Which of these 10 crystals that contain copper has a minimum direct gap of 1.50 eV, within 0.05 eV? We find out by calculating one candidate after another with optB88-vdW in CP2K. The crystal structures were relaxed beforehand with PBEsol, a different method from the one used here. Each candidate with its mean atomic mass, which we already have:

| candidate | structure | mean atomic mass (u) |
|---|---|---|
| SrCu2Se2 | I4/mmm | 74.5 |
| ZnCu2GeS4 | I-42m | 49.2 |
| TiCu4S4 | I-42m | 47.8 |
| NaHfCuSe3 | Pnma | 83.7 |
| GaInCu2O4 | P-3m1 | 47.0 |
| ZrZnCu2S4 | I-42m | 51.5 |
| LiCuCl2 | P4/mmm | 35.3 |
| TaCuS3 | Pnma | 68.1 |
| TiZnCu2S4 | I-42m | 46.1 |
| BaCu2Se2 | I4/mmm | 84.5 |

In earlier results for crystals that contain copper, mean atomic mass and minimum direct gap mostly move in opposite directions: a higher mean atomic mass, a smaller minimum direct gap. That tells us where to look.

The first run, for BaCu2Se2, gives 0.31 eV.

Too low. So next a crystal with a lower mean atomic mass: TiZnCu2S4, whose mean atomic mass is 46.1 u. It gives 0.81 eV.

Too low, so we go to a lower mean atomic mass: LiCuCl2 (35.3 u), which gives 1.50 eV.

This is the crystal that was sought, with a value matching 1.50 eV.